We determine, with SCAN in GPAW 26.7.0, the biaxial strain in the (0001) plane at which Ga2AsP (R3m) attains a mean nearest-neighbour distance of 2.3840 Å to within 0.0010 Å. Calculations are available only at -1, 0, +1 and +2 %.

Starting at 0 % gives 2.3930 Å.

With the value too high, the next step follows from physics: stretching a crystal usually moves its atoms apart. Hence -1 %, giving 2.3842 Å. This satisfies the tolerance, and the search is complete after two runs.